# The strain along [0001] under uniaxial stress at which TiSi2C3 (P3m1) attains a chosen mean nearest-neighbour distance

We ask at which strain along [0001] under uniaxial stress the mean nearest-neighbour distance of TiSi2C3 (P3m1) reaches 1.9359 Å, within 0.0007 Å, and answer this with PBE calculations in VASP. Runs are available at 0, +1, +2 and +3 % and at no other settings.

Our first calculation was done at 0 %. It yields 1.9254 Å. The value so far is too low. Since stretching a crystal usually moves its atoms apart, the next run moved to +1 %, which gave 1.9323 Å.

The result moved toward the target without reaching it, so the next run goes further, to +2 %. It yields 1.9362 Å. The result falls within the tolerance, so this setting is the one we keep.

The following table brings together each of these runs in the order they were made.

| strain (%) | mean nearest-neighbour distance (Å) |
|---|---|
| 0 | 1.9254 |
| 1 | 1.9323 |
| 2 | 1.9362 |